Screening of crystals of space group P6/mmm for a chosen elastic constant C11

Which of 12 crystals of space group P6/mmm has an elastic constant C11 of 721 GPa, within 20 GPa? We calculate elastic constant C11 for one candidate at a time, at the PBEsol level with GPAW. Earlier calculations give the formation energy of each candidate, as listed below.

| candidate | formation energy (eV/atom) |
|---|---|
| CaSi2 | -0.36 |
| NaZn2 | 0.10 |
| YB2 | -0.64 |
| HfB2 | -1.08 |
| TaB2 | -0.71 |
| Li2Pt | -0.47 |
| LuYCo6B4 | -0.57 |
| Li2Ag | -0.15 |
| Na2Tl | -0.07 |
| VB2 | -0.78 |
| LaGa2 | -0.71 |
| YGa2 | -0.70 |

Within crystals of space group P6/mmm, previous results link a higher formation energy mostly to a lower elastic constant C11. The next candidate is chosen with this in mind.

Starting with NaZn2 yields 89 GPa. Next is TaB2, whose formation energy of -0.71 eV/atom is lower. Its result is 621 GPa. Following a straight line through the last two results points to a formation energy of roughly -0.86 eV/atom. The nearest candidate, VB2 with -0.78 eV/atom, gives 707 GPa. Matching the target of 721 GPa, this crystal is the one sought, found after three runs.